The task is to find an effective electron mass of 0.47 mₑ, within 0.02 mₑ, among 13 crystals of four elements. Candidates are calculated one at a time using PBEsol in VASP. Structures used here come from earlier relaxations with PBE. The table lists the band gap for each candidate, taken from earlier calculations.

| candidate | structure | band gap (eV) |
|---|---|---|
| Zn2SiSnO6 | R3 | 1.77 |
| Ba2Hf2S3O3 | Fmmm | 0.76 |
| BeCd2Se2S | Imm2 | 0.98 |
| InCuGeS4 | I-4 | 1.05 |
| HfSi2SnO8 | Cmmm | 2.48 |
| NaCa2Nb3O10 | P4/mmm | 1.57 |
| MgZn5Sn2Te8 | P3m1 | 0.59 |
| BaCaZr2O6 | I-42m | 3.60 |
| YAlGa4N6 | Cm | 1.94 |
| Zr2HfGeO8 | Imm2 | 2.03 |
| Sr2ZrHfO6 | P4/mcc | 3.75 |
| Rb2KScH6 | Fm-3m | 2.78 |
| Al2AsPO8 | I-4 | 4.39 |

In earlier results for crystals of four elements, the band gap and the effective electron mass mostly rose together, with a larger band gap matching a larger effective electron mass. This informs which candidate comes next. The first candidate is BeCd2Se2S, and its effective electron mass comes out as 0.13 mₑ. The value is short of the target, so we pick HfSi2SnO8, whose band gap is larger at 2.48 eV. The calculation gives 0.36 mₑ. A straight line through the last two results puts the target at a band gap of about 3.20 eV. Of the remaining candidates, BaCaZr2O6 comes nearest (3.60 eV), and it gives 0.99 mₑ. The straight line through the last two results reaches the target at a band gap of about 2.68 eV. Next is Rb2KScH6, whose band gap of 2.78 eV is nearest, and the result is 0.77 mₑ. The search ends without a match. From the results so far and the rule that guided the search, the wanted crystal should have a band gap between 2.48 eV and 2.78 eV, but none of the untried candidates lies in that range. The closest result was that of HfSi2SnO8, at 0.36 mₑ.